# Finding the share of Zn replaced by Mg that gives Zn2SiGeN4 (P2_1) a chosen band gap

For Zn2SiGeN4 (P2_1), we look for the share of Zn replaced by Mg that gives a band gap of 2.694 eV (within 0.040 eV). Calculations with PBEsol in VASP will tell us. Runs are possible at 0, 25, 50, 75 and 100 %, and at no other setting.

Our starting point is 100 %. There the value is 3.416 eV. The first run sat at the edge of the available settings. Its result was too high, so every remaining candidate lies on one side. We try 75 % and get 3.116 eV. A linear estimate gives about 40 %. We pick 50 %, the closest available setting. The run gives 2.945 eV. Fit a straight line to the last two points. The target falls at roughly 13 %. So we run at 25 %, the nearest setting. We get 2.809 eV. Draw a straight line through the last two runs. It reaches the target at about 4 %. The nearest available setting is 0 %. It gives 2.675 eV. This is within the tolerance, and the search ends. In total we made five runs.